Calculations with r2SCAN in VASP, one candidate at a time, should find which of 16 crystals of space group P-62m has a maximum atomic spin moment of 1.5 μB within 0.1 μB. Before these calculations, the crystal structures were relaxed with PBEsol. Earlier calculations provide the following values of the density of states near the Fermi level for the candidates.

| candidate | DOS within 0.2 eV of the Fermi level (states/eV per atom) |
|---|---|
| MnAuP | 0.58 |
| MnNiP | 0.61 |
| Hf3Co3SiGe2 | 0.51 |
| FeRhGe | 0.55 |
| CoRhAs | 0.60 |
| Ti3Co3SiGe2 | 0.64 |
| CeHgPd | 1.30 |
| ScV3As5 | 0.64 |
| PdRuSi | 0.56 |
| CrNiAs | 0.25 |
| Co5Cu | 0.63 |
| MnRhGe | 0.30 |
| Nb3Co3SiGe2 | 0.64 |
| MnPdGe | 0.29 |
| CeCdPd | 1.32 |
| MnCuP | 0.48 |

Among crystals of space group P-62m, a higher density of states near the Fermi level mostly goes with a smaller maximum atomic spin moment, as earlier results show. The search uses this to choose its candidates.

For MnRhGe, the first candidate, the calculated maximum atomic spin moment is 3.9 μB.

Too high, so we pick a crystal with a higher density of states near the Fermi level, namely ScV3As5 at 0.64 states/eV per atom. It yields 1.5 μB.

That matches the target of 1.5 μB, and the search stops after two runs.